Screening crystals of three elements by band gap

The task is to find, among 10 crystals of three elements, a crystal whose band gap is 5.2 eV within 0.1 eV. Each candidate is calculated in turn with r2SCANh, using VASP. The structures used here come from an earlier relaxation with PBE.

The table below lists the mean atomic mass of every candidate, known beforehand.

| candidate | structure | mean atomic mass (u) |
|---|---|---|
| SrTiO3 | I4/mcm | 36.7 |
| HfTi3O8 | C2/m | 37.5 |
| TiSiO4 | P6_3mc | 23.3 |
| PbTiO3 | P4mm | 60.6 |
| Sr4As2O | I4/mmm | 73.8 |
| NbAsO5 | Cc | 35.4 |
| MgGeO3 | R-3 | 29.0 |
| MgZnF4 | P-42_1m | 27.6 |
| NaNbO3 | R-3 | 32.8 |
| Hg4Te3Se | P-43m | 158.0 |

Earlier results for crystals of three elements show that those with a higher mean atomic mass mostly have a smaller band gap. This guides the choice of the next candidate. We start with TiSiO4 and obtain 5.4 eV. Too high, so we move to a higher mean atomic mass. For MgZnF4, with 27.6 u, the result is 6.6 eV. The result for MgZnF4 moved away from the target, against the rule of thumb. So the mean atomic mass is not all that counts, and the search goes on. To bring the value down, PbTiO3 is taken next, with a higher mean atomic mass of 60.6 u. It gives 3.0 eV. A straight line through the last two points reaches the target at a mean atomic mass near 40.4 u. Closest among the rest is HfTi3O8, with 37.5 u, giving 3.1 eV. The value falls short of the target. A crystal with a lower mean atomic mass is next, NaNbO3 with 32.8 u, and it gives 5.3 eV. This is the crystal sought. It was found after five runs.